Finding a target change in volume per atom among point defects in crystals that contain tin

Our goal is a change in volume per atom of 1.6 %, within 0.3 %, among 9 point defects in crystals that contain tin. We compute the change in volume per atom of one candidate after another with GFN1-xTB in tblite. The next table collects the distance to the site's neighbours for each candidate, as found in earlier calculations.

| candidate | crystal structure | defect | mean distance to neighbours (Å) |
|---|---|---|---|
| Si4Sn | I-4m2 | 12.5% Co | 2.306 |
| SiGeSn | P-3m1 | B-doped, cell of 24 atoms | 2.204 |
| Si3Ge4Sn | Amm2 | 25% Sb, +2.4% biaxial strain in the (001) plane | 2.696 |
| Ge3Sn2 | Cm | 8.33% Sb | 2.809 |
| Si5Ge3Sn2 | R3m | 20% Mn | 2.426 |
| Si7Ge6Sn | R3m | Al-doped, cell of 42 atoms | 2.523 |
| Si3Sn2 | C2/m | 12.5% In | 2.729 |
| Ge5Sn3 | Pm | 16.7% Ga | 2.520 |
| Si3Ge5Sn2 | I-4m2 | B-doped, cell of 30 atoms | 2.188 |

Among point defects in crystals that contain tin, a larger distance to the site's neighbours mostly goes with a larger change in volume per atom, according to earlier results. This guides our next pick. We start with Si5Ge3Sn2 with 20% Mn, whose change in volume per atom comes out at -14.7 %. The value is too low. Next comes Ge3Sn2 with 8.33% Sb, whose distance to the site's neighbours of 2.809 Å is larger, and it gives 1.6 %. This is the crystal we are looking for, so the search stops here.